Question: which of these 15 crystals of space group P3m1 reaches a mean nearest-neighbour distance of 2.6644 Å, within 0.0300 Å? I answer it by calculating candidates one by one with PET-OMat-S in UPET. The mean atomic mass of each candidate is already known and listed below.

```
candidate   mean atomic mass (u)
HfTaVC3                    74.40
GaB3P2N2                   24.01
NbCr2MoN4                  43.61
AlGaIn4Sb6                107.21
In2SbP                     95.59
WMoGe                     117.47
Zn2CdTeS2                  72.48
CoCuSbAs                   79.79
ScGa2InN4                  44.41
LiAg                       57.41
ZrTiTaN3                   60.34
NiRhBiAs                  111.38
Zn2Pb2SeS3                 90.04
VInSnC                     74.12
In2Pd2Bi                  130.29
```

In earlier results for crystals of space group P3m1, the mean nearest-neighbour distance is mostly larger when the mean atomic mass is higher. This tells me which candidate to try. I start with AlGaIn4Sb6, whose mean nearest-neighbour distance comes out as 2.7815 Å. The value is too high, so the next candidate is In2SbP, with a lower mean atomic mass of 95.59 u. It yields 2.6649 Å. In2SbP gives 2.6649 Å, which lies within the tolerance. So the answer is In2SbP, found in two runs.